### Selecting a crystal from crystals that contain yttrium by its bulk modulus

Goal: one of 12 crystals that contain yttrium with a bulk modulus of 83.12 GPa, within 8.00 GPa. Candidates are calculated singly with LDA in CP2K 2026.2. The table gives the formation energy of each candidate, taken from earlier calculations.

```
candidate                 formation energy (eV/atom)
Y2InN3 (P-3m1)                                 -1.46
YInAg2Se4 (I-4)                                -0.67
YBiI6 (R3)                                     -1.34
YAlN2 (R-3m)                                   -1.68
YAlO3 (cubic perovskite)                       -3.61
YInN2 (P4/mmm)                                 -1.06
YGa3 (Cu3Au type)                              -0.60
YTiO3 (cubic perovskite)                       -3.38
YScP2O8 (I-4m2)                                -3.28
YGaN2 (P3m1)                                   -1.16
YSc2N3 (Immm)                                  -2.27
LaYGeI2 (R3m)                                  -1.50
```

The choice follows what earlier results show for crystals that contain yttrium, namely that the bulk modulus tends to fall as the formation energy rises.

For YAlO3, the first candidate, the bulk modulus comes out as 227.96 GPa.

Too high, so I move to a higher formation energy and pick YAlN2 (-1.68 eV/atom). The result is 204.12 GPa.

The result is above the target. Next is YGa3, with a higher formation energy of -0.60 eV/atom, which gives 80.93 GPa.

The result lies within the tolerance, so this crystal is the one sought.